Screening crystals that contain tantalum for a target Debye temperature

Which of 13 crystals that contain tantalum has a Debye temperature of 284 K, within 10 K? The Debye temperature is calculated for one candidate at a time with PET-MAD-S 1.6 in UPET.

The following table lists the known mean atomic mass of every candidate.

```
candidate,structure,mean atomic mass (u)
Ta4RuOs3,C2,174.4
TaNbSe8,P422,90.6
TaWMoN3,Amm2,83.8
LiTaO3,R3c,47.2
Li2TaNbO6,R3,38.4
Hf4TaNb2C7,Cm,83.2
Ti2TaNbSi8,Pm,49.5
TaVSe5,P-1,89.5
Ta3NbC4,I4/mmm,85.5
TaVGe,P3m1,101.5
Ta3NbC4,Cmmm,85.5
TaNb,P4/mmm,136.9
Ta2W2C3N,Fmm2,97.5
```

Earlier results for crystals that contain tantalum show that those with a higher mean atomic mass mostly have a lower Debye temperature. This guides the choice of candidates.

For Li2TaNbO6, the first candidate, the result is 530 K.

For TaVGe, chosen for its higher mean atomic mass of 101.5 u after a result that was too high, the calculation gives 285 K.

This is the crystal that was looked for, and the search ends here.